At what share of N replaced by P does Li3N (P6/mmm) attain an effective hole mass of 1.05 mₑ, to within 0.03 mₑ? Calculations with optB88-vdW in CP2K are used to answer this. The geometries were taken from an earlier relaxation with PBEsol. Calculations are available only at the following settings: 0, 33.3, 66.7 and 100 %.

At 100 %, the initial calculation yields 0.67 mₑ. The first run lay at the limit of the available settings, and its value is too low. Of the settings left, 66.7 % is taken next. The result is 0.95 mₑ. The previous step went the right way without going far enough. A run at 33.3 %, beyond it, yields 1.12 mₑ. The adjacent settings 33.3 % and 66.7 % enclose the target of 1.05 mₑ between their results, and no further setting lies between them. Neither result is within the tolerance. The closest result is that of 33.3 %, 1.12 mₑ, and a straight line between the two reaches the target near 47 %.